Calculations with SCAN in VASP 6.6.1 serve to find the biaxial strain in the (001) plane that brings the band gap of AlP (zinc blende) to 1.65 eV, to within 0.02 eV. Calculations are available only at -4.5, -3, -1.5 and 0 %, so the answer must be chosen from these settings.

A first calculation at 0 % yields 1.92 eV. A value above the target at the extreme first setting leaves only the settings on one side. Of these, -1.5 % comes next and yields 1.79 eV.

A straight line through the last two runs reaches the target near -3.1 %. The nearest available setting, -3 %, gives 1.65 eV. The target of 1.65 eV is thereby reached within the tolerance, after three runs in total.